# Identifying a crystal with a specified effective hole mass among crystals that contain gallium

This section searches 12 crystals that contain gallium for an effective hole mass of 0.20 mₑ, with a tolerance of 0.02 mₑ. The effective hole mass of each candidate is computed in turn with VASP at the PBE+D3(BJ) level. Values of the band gap from earlier calculations are available for the candidates and are summarised below.

| candidate | structure | band gap (eV) |
|---|---|---|
| GaInSe3 | R3m | 0.3 |
| Ga2In2TeSe3 | Cm | 0.3 |
| Ga6SeS5 | Cm | 1.3 |
| Al3Ga5Se6S2 | P3m1 | 1.0 |
| AlGaCl6 | C2 | 3.7 |
| Ga8Te2Se5S | Pm | 0.6 |
| Ga4Se3S | Pm | 1.0 |
| GaIn3Te2S2 | P3m1 | 0.4 |
| Ga3TeSe2 | Cm | 0.6 |
| Al3Ga2InSe4S2 | Cm | 1.3 |
| Ga5InTe5Se | Cm | 0.5 |
| AlGaB2N4 | P-6m2 | 2.0 |

Among crystals that contain gallium, a larger band gap has mostly gone together with a larger effective hole mass in earlier results, and the choice was made accordingly. The first calculation is for Al3Ga2InSe4S2 and gives 0.37 mₑ. The value exceeds the target. Next is Al3Ga5Se6S2, whose band gap is smaller, at 1.0 eV. The result is 0.37 mₑ. Since the value is too high, the next candidate should have a smaller band gap. Ga8Te2Se5S (0.6 eV) is chosen and gives 0.20 mₑ. The result matches the target of 0.20 mₑ, so this is the crystal sought. The search took three runs.